### Finding the share of Ga replaced by Al that gives BaSrGa8 (C2/m) the Debye temperature we want

Our task is to find the share of Ga replaced by Al at which BaSrGa8 (C2/m) has a Debye temperature of 337.4 K, within 5.0 K. We shall do this by running MACE-MPA-0 calculations in MACE 0.3.16. Runs are possible at 12.5, 50, 87.5 and 100 %, and at no other settings in between or beyond these.

A first run at 12.5 % returns 254.6 K. Because the first run was already at an extreme setting and came out too low, only settings in the other direction remain. We therefore move to 87.5 %, which gives 334.7 K. That falls within the tolerance, and the search is complete.